Selecting among crystals that contain arsenic by effective hole mass

Which of 13 crystals that contain arsenic reaches an effective hole mass of 2.490 mₑ, within 0.008 mₑ? Candidates are calculated one after another with PBE in GPAW 26.7.0. All structures had been relaxed with PBEsol before these calculations. For each candidate, the band gap is available from earlier calculations. The values are as follows.

```
candidate           band gap (eV)
Zn2AsI (P3m1)                 0.3
Si2AsP3O14 (P1)               3.9
Al4GaAs4P (I-4)               1.5
Al2Ga3As5 (Imm2)              1.1
Al6SbAs2P3 (C2)               1.0
Al5As4P (I-4)                 1.5
AlGa4InAs3P3 (P1)             1.0
Al3InSb2As2 (Pmm2)            0.4
Ca4As2O (I4/mmm)              1.2
Al3Ga3As4P2 (P3m1)            1.1
Ga3SbAsP (Cm)                 0.4
Al3InSbAs3 (Cm)               0.7
AlGa2As2P (I-4m2)             1.4
```

Earlier results for crystals that contain arsenic mostly pair a larger band gap with a larger effective hole mass. The next candidate is chosen on that basis.

Candidate one, Al3Ga3As4P2, yields 0.207 mₑ. Si2AsP3O14 follows, chosen for its larger band gap of 3.9 eV. Result: 2.486 mₑ. The target is met within the tolerance, and this crystal ends the search.